The question is at which strain along [001] under uniaxial stress the band gap of Si3Ge3N8 (Pm) reaches 3.08 eV, within 0.01 eV. Calculations with PBE in GPAW answer it. Runs are available only at the following settings: -1, 0, +1 and +2 %.

Run one is at 0 %. It gives 3.14 eV. This is too high. One run does not show which way to go. A second run at +1 % gives 3.08 eV. This lies within the tolerance, and the search ends.